# Finding the biaxial strain in the (001) plane that gives CoCuAu2Pd2 (Pm) a chosen volume per atom

For CoCuAu2Pd2 (Pm), the task is to find the biaxial strain in the (001) plane at which the volume per atom equals 14.797 Å³ to within 0.030 Å³. The runs below are PET-OMat-S calculations done in UPET. Calculations are available at -2, -1, 0, +1 and +2 % and at no other settings.

A first calculation at 0 % yields 15.137 Å³.

We know that stretching a crystal usually gives it more volume. With the current value too high, this points to -2 % as the next setting, which gives 14.803 Å³.

With this result close enough to 14.797 Å³, the search ends after two runs.